# Crystals that contain yttrium: locating a target effective hole mass

Problem: find one of 14 crystals that contain yttrium with an effective hole mass of 0.331 mₑ, allowing 0.030 mₑ. Calculations use SCAN in VASP, one candidate at a time. Before the calculations, each structure was relaxed using PBEsol.

Values of band gap for the candidates, known from earlier calculations, are given in the table.

```
candidate            structure  band gap (eV)
Y2GaInO6                 P-6m2           2.80
YScN2                     R-3m           0.37
YSc2AlN4                  Pmmm           0.63
YSc2N3                  P4/mmm           0.30
YAlN2                     R-3m           1.10
YInN2                     R-3m           2.12
YGaN2                     R-3m           1.99
Y2Sc4AlGaN8               Fmmm           0.83
Y2ScAlN4                   R3m           0.62
La3Y3TaNbO14                P1           3.58
La3YSc4O12               Im-3m           3.12
Y2Ge2Te5                 P-3m1           0.92
YScN2                    Fd-3m           0.34
YBO3          cubic perovskite           3.38
```

In earlier results for crystals that contain yttrium, crystals with a larger band gap mostly have a larger effective hole mass. This rule, which applies to crystals that contain yttrium, directs the search. The first candidate is YScN2 (R-3m). Its effective hole mass comes out as 0.368 mₑ. The result exceeds the target. We therefore choose YSc2N3, whose band gap is smaller (0.30 eV), and obtain 0.346 mₑ. This is the required crystal. The search took two runs.